Target: a density of 4.17 g/cm³, within 0.10 g/cm³, among 11 crystals of space group R3m that contain phosphorus. Each candidate is calculated in turn with PBE in VASP. Known values of the mean atomic mass for the candidates:

```
candidate,mean atomic mass (u)
GaTlAsP,95.00
Ga7AsP6,53.49
KScPBr,48.73
Ga5As3P2,63.53
Ga3B2Sb2P3,56.72
Al5SbAs2P2,46.85
Al5B2As5P2,42.36
AlGa3As2P2,55.99
Ga3InBi3P,122.74
ZnSiSbP,61.55
Ga2In2As3P,78.10
```

In crystals of space group R3m that contain phosphorus, earlier results link a higher mean atomic mass mostly to a higher density. This trend guides which candidate comes next.

We start with ZnSiSbP, which gives 4.29 g/cm³.

The result is too high. Next is Ga3B2Sb2P3, whose mean atomic mass is lower (56.72 u), giving 4.71 g/cm³.

The result for Ga3B2Sb2P3 runs against the rule of thumb and away from the target, showing that more than the mean atomic mass counts. The search goes on. To lower the result, Al5SbAs2P2 is chosen for its lower mean atomic mass of 46.85 u. It gives 3.29 g/cm³.

By a straight line through the two latest results, the target lies near a mean atomic mass of 52.97 u. Ga7AsP6, at 53.49 u, is nearest and gives 4.18 g/cm³.

The result is within tolerance, and the search ends with this crystal after four runs.